Runs with PBEsol in VASP determine at which biaxial strain in the (100) plane the in-plane stress of BaCaZrHfO6 (I-4) comes to 1.520 GPa, within 0.300 GPa. No settings other than -1, -0.5, +0.5 and +1 % are available for runs.

A first run at +1 % yields 3.237 GPa. So far the result is too high, and because more stretching needs more tensile stress, the search moves to −0.5 %: −1.730 GPa. Taking the last two runs as a straight line, the target falls at about +0.48 %. The closest setting available, +0.5 %, yields 1.651 GPa. This is within the tolerance. The search is complete after three runs.